At which share of Nb replaced by Zr does the distance to the site's neighbours of ScTaNb2Re2 (Imm2) reach 2.7265 Å, within 0.0010 Å? We answer this with calculations using r2SCAN in the unnamed plane-wave code. For this question, the set of allowed settings is fixed: 0, 8.33, 12.5 and 25 %.

Starting at 0 %, the calculation gives 2.6846 Å. The result of the first run, made at the edge of the range of settings, was below the target. This leaves settings on one side only. Of these, 12.5 % is run next, with the result 2.7298 Å.

The results at 0 % and 12.5 % enclose the target. A run at 8.33 %, between them, gives 2.7270 Å. This lies within the tolerance around the target, and the search is complete after three runs.